### Which of the crystals that contain chlorine has the elastic constant C12 we want

Out of 11 crystals that contain chlorine, we look for one with an elastic constant C12 of 17.7 GPa, within 3.0 GPa, and compute the elastic constant C12 one candidate at a time with PET-OMAD-S in UPET 0.3.1.

Earlier calculations already give the formation energy of each candidate, so we list them here.

| candidate | structure | formation energy (eV/atom) |
|---|---|---|
| LaCl3 | P6_3/m | -2.01 |
| Ca6BiPCl6 | P4/mmm | -1.93 |
| LiAgCl2 | P4/mmm | -1.12 |
| Pt2NCl | P-4m2 | 0.31 |
| CaCl2 | fluorite | -2.42 |
| Mg2CdAsCl3 | P4/mmm | -1.15 |
| Ca5Br8Cl2 | P4/n | -2.21 |
| CuRh2N2Cl2 | R3m | 0.10 |
| Y3Si2Cl | P-3m1 | -1.03 |
| LaH2Cl | P6/mmm | -1.04 |
| Ag4BN2Cl | P4/mmm | 0.19 |

Here the formation energy helps us. For crystals that contain chlorine, earlier results show that a higher formation energy mostly means a higher elastic constant C12, so we pick candidates accordingly.

First up is CuRh2N2Cl2. It comes out at 91.7 GPa. Too high. We move to a lower formation energy and take CaCl2, whose formation energy is -2.42 eV/atom. It gives 18.0 GPa. That is the one we want, so we stop the search after two runs.